Share of Si replaced by Sn needed for a chosen mean nearest-neighbour distance in Si5GeN8 (Pm)

For Si5GeN8 (Pm), I need the share of Si replaced by Sn that brings the mean nearest-neighbour distance to 1.8945 Å, within 0.0100 Å. The runs use PBEsol in the unnamed plane-wave code. Runs are possible at 0, 20, 60, 80 and 100 % only.

Starting point 100 %. Result: 1.9790 Å.

I started at one end of the available settings and the value was too high. Every remaining setting lies on one side. With 60 % the value is 1.8348 Å.

From a straight line through the last two runs: about 77 %. Next run at 80 %, the closest I can use. Result: 1.8927 Å.

80 % meets the target with 1.8927 Å. I needed three runs.

For reference, I list the runs above in chronological order.

| share replaced (%) | mean nearest-neighbour distance (Å) |
|---|---|
| 100 | 1.9790 |
| 60 | 1.8348 |
| 80 | 1.8927 |